The biaxial strain in the (001) plane at which WMo2N3 (Cmc2_1) attains a specified mean nearest-neighbour distance

For WMo2N3 (Cmc2_1), the question is which biaxial strain in the (001) plane yields a mean nearest-neighbour distance of 2.1518 Å, within 0.0007 Å. The answer is sought through PBEsol calculations performed with VASP. Only the settings -0.75, 0, +0.75 and +1.5 % are accessible to the calculations.

The search begins at 0 %, which gives 2.1558 Å.

At this stage the result is too high. It is known that stretching a crystal usually moves its atoms apart. The search therefore moves to -0.75 %, where the value is 2.1516 Å.

The value is sufficiently close to the target of 2.1518 Å, and the search is complete after two runs.

Interpolation between the calculated points gives about -0.714 % for a value of exactly 2.1518 Å.